The question addressed here is which of 11 crystals that contain hafnium has a mean nearest-neighbour distance of 2.106 Å, within 0.020 Å. The mean nearest-neighbour distance is calculated with PBE in the unnamed plane-wave code, one candidate at a time.

The known mean atomic masses of the candidates are listed in the table below.

```
candidate,mean atomic mass (u)
Hf2CuPt (P4/mmm),153.9
Hf2TiCN2 (I4/mmm),74.1
ZrHfO4 (P4/mmm),55.6
Hf2FeCuO6 (R3),57.2
HfTiV2Zn12 (I4/mmm),69.6
BaSrHf2O6 (Pmm2),67.8
HfNbCrN3 (P3m1),60.9
Sr2ZrHfO6 (P4/mmm),54.1
Hf5N5O2 (C2/m),82.9
MgHfO3 (P4/mbm),50.2
HfTaCN (Pmm2),96.4
```

For crystals that contain hafnium, earlier results indicate that the mean nearest-neighbour distance is mostly larger where the mean atomic mass is higher. The choice of the next candidate follows this.

Starting with BaSrHf2O6, the calculation gives a mean nearest-neighbour distance of 2.244 Å.

As the value exceeds the target, the next candidate is chosen with a lower mean atomic mass. This is MgHfO3 (50.2 u), which yields 2.115 Å.

Having reached the target after two runs, the search ends with this crystal.